## Setting the Debye temperature of ZnO (wurtzite) by varying the share of Zn replaced by Mg

At which share of Zn replaced by Mg does the Debye temperature of ZnO (wurtzite) come to 565.6 K, within 9.0 K? This is determined with PET-OMAD-S in UPET. No settings other than 0, 25, 50, 75 and 100 % were considered in the runs.

A first run at 25 % gives 417.2 K. Too low a value is obtained, so a second run is made at 50 % to establish the direction. The result is 455.8 K. The change was in the right direction but too small. A run further on, at 100 %, gives 562.3 K. With this, the tolerance is satisfied. In total, three runs were made.